# Searching crystals that contain sulfur for a target density

Our goal is a density of 4.829 g/cm³, within 0.100 g/cm³, among 13 crystals that contain sulfur. We run LDA in SIESTA 5.4.2 on one candidate at a time. Before starting, here is the mean atomic mass of every candidate, taken as known.

| candidate | structure | mean atomic mass (u) |
|---|---|---|
| Zn3HgPbS5 | R3m | 76.4 |
| CdZnS2 | Cm | 60.5 |
| Mo4Te5S3 | Pm | 93.2 |
| TaSn2S6 | P-3m1 | 67.9 |
| MgSnSeS | R3m | 63.5 |
| BaSiSO6 | F-43m | 32.6 |
| SO3 | R-3c | 20.0 |
| GaInS2 | P-6m2 | 62.2 |
| NbReMo2S8 | P-6m2 | 60.6 |
| NaBiS2 | P4/mmm | 74.0 |
| PtSnSe2S2 | P2/m | 89.3 |
| NbWS4 | Cm | 67.5 |
| Li2AuAsS4 | P-42m | 51.8 |

Within crystals that contain sulfur, earlier results link the two properties. Crystals with a higher mean atomic mass mostly have a higher density, and we pick the next candidate with this in mind.

Our first candidate, Zn3HgPbS5, gives a density of 5.626 g/cm³. We are above the target. The next crystal, CdZnS2, has a lower mean atomic mass (60.5 u) and gives 4.701 g/cm³. The last two results give a linear estimate of about 62.7 u for the mean atomic mass. Of the crystals still left, GaInS2 is closest at 62.2 u. Its result is 4.550 g/cm³. The result for GaInS2 breaks the rule of thumb, a reminder that the mean atomic mass is not the only factor. The search continues. Since the result is too low, the next candidate should have a higher mean atomic mass. We take TaSn2S6 (67.9 u) and get 5.592 g/cm³. Drawing a straight line through the last two points, we expect the target near a mean atomic mass of 63.7 u. We pick MgSnSeS (63.5 u), the nearest remaining, and get 4.781 g/cm³. This is the one we were looking for, found after five runs.